## How the density of Ni2HN (P-4m2) depends on pressure

I ran PET-MAD-S 1.6 in UPET to find the pressure at which Ni2HN (P-4m2) reaches a density of 6.82 g/cm³. The tolerance was 0.03 g/cm³. I can only run it at 0, 4, 8 and 16 GPa.

At 0 GPa, the first result is 6.53 g/cm³. Right now the value is too low. Since pressure raises the density, I moved to 8 GPa. The value there is 6.84 g/cm³. That is close enough to the target of 6.82 g/cm³, and I stopped there.